Screening crystals that contain indium for a target density of states near the Fermi level

Here we search 10 crystals that contain indium for a density of states near the Fermi level of 0.48 states/eV per atom, allowing 0.02 states/eV per atom either way. Every calculation is a PBE+D3(BJ) run in VASP 6.6.1, made for one candidate before moving on. The crystal structures had been relaxed beforehand with PBE.

The mean atomic mass of each candidate is already known and is given in the table below.

```
candidate          mean atomic mass (u)
LiIn2 (CdI2 type)                    79
SrInBi (P6_3/mmc)                   137
InBP2 (P3m1)                         47
GaIn2As2N (P3m1)                     77
In5Bi3 (R3m)                        150
InAgAu3 (P3m1)                      163
InAgSn (Cm)                         114
ZnIn2 (I4/mcm)                       98
In5Sn (R32)                         115
Al2In (CdI2 type)                    56
```

Previous results for crystals that contain indium suggest that a higher mean atomic mass generally accompanies a higher density of states near the Fermi level. The choice of candidate is guided by this.

For the first candidate, InBP2, we obtain a density of states near the Fermi level of 0.10 states/eV per atom. That is too low, so we turn to a crystal with a higher mean atomic mass: In5Bi3, whose mean atomic mass is 150 u. It gives 0.49 states/eV per atom. This is the crystal that meets the target of 0.48 states/eV per atom, and we stop after two runs.